**A search among crystals of space group Fd-3m for a chosen minimum direct gap**

Calculations with LDA in VASP were made, one candidate at a time, to find which of 10 crystals of space group Fd-3m reached a minimum direct gap of 1.87 eV, within 0.10 eV. The table below lists the volume per atom of the candidates, as obtained in earlier calculations.

| candidate | volume per atom (Å³) |
|---|---|
| Zr3N4 | 13.19 |
| NaAu3S2 | 19.29 |
| Ge3N4 | 9.76 |
| Si3N4 | 8.18 |
| HfS2 | 21.37 |
| Y2Pt2O7 | 11.61 |
| SiO2 | 16.89 |
| Ti2Bi2O7 | 12.13 |
| NaAg3S2 | 18.12 |
| SnO2 | 28.28 |

Earlier results for crystals of space group Fd-3m showed that those with a larger volume per atom mostly had a smaller minimum direct gap, and this guided the choice of candidates.

For the first candidate, Ge3N4, the calculation gave a minimum direct gap of 2.17 eV.

This was too high, so a crystal with a larger volume per atom was tried next: Y2Pt2O7, with a volume per atom of 11.61 Å³. It gave 1.87 eV.

This was the crystal that had been sought, and the search ended there.